# A target change in volume per atom among point defects in crystals that contain tungsten

The aim was to find, among 13 point defects in crystals that contain tungsten, one whose change in volume per atom is 0.96 % to within 0.08 %, calculating candidates one after another with PET-MAD-S 1.6+D3(BJ) in UPET.

For each candidate the distance to the site's neighbours is already known from earlier calculations:

```
candidate  crystal structure                                                              defect  mean distance to neighbours (Å)
WMoTe2Se2               Imm2                                                             12.5% P                           2.4182
W3SeS5                    Cm                                          Nb-doped, cell of 27 atoms                           2.4726
W2Se3S                  P3m1                                          Cl-doped, cell of 24 atoms                           2.4976
WS2                 P6_3/mmc                                                              25% As                           2.5958
W2TeS3                  P3m1                                          As-doped, cell of 24 atoms                           2.5515
WMoO4                  P-6m2  Cr-doped, +2% biaxial strain in the (0001) plane, cell of 24 atoms                           2.0477
WMoS4                  P-6m2                                          Se-doped, cell of 24 atoms                           2.5258
WTeSe                     Cm                                          Nb-doped, cell of 24 atoms                           2.7241
WMoTe2S2                P3m1                                          Se-doped, cell of 24 atoms                           2.5465
WMo3S8                  Pmm2                                          Br-doped, cell of 24 atoms                           2.5938
W3MoSe4S4                 Pm                                           P-doped, cell of 24 atoms                           2.4193
WMo3Se5S3               P3m1                                                             16.7% N                           2.0763
W4TeSe6S                P3m1                                           I-doped, cell of 48 atoms                           2.7275
```

In earlier results for point defects in crystals that contain tungsten, the change in volume per atom was mostly larger where the distance to the site's neighbours was larger. The search uses this as a guide.

The first candidate is Se-doped WMoTe2S2, whose change in volume per atom comes out as 1.19 %.

The value is above the target, and the next candidate therefore has a smaller distance to the site's neighbours. For Cl-doped W2Se3S, with 2.4976 Å, the result is 0.40 %.

Joining the last two results by a straight line suggests a distance to the site's neighbours of roughly 2.5323 Å. The closest remaining candidate is Se-doped WMoS4, at 2.5258 Å, which yields 0.91 %.

Se-doped WMoS4 meets the target with 0.91 %, after three runs in total.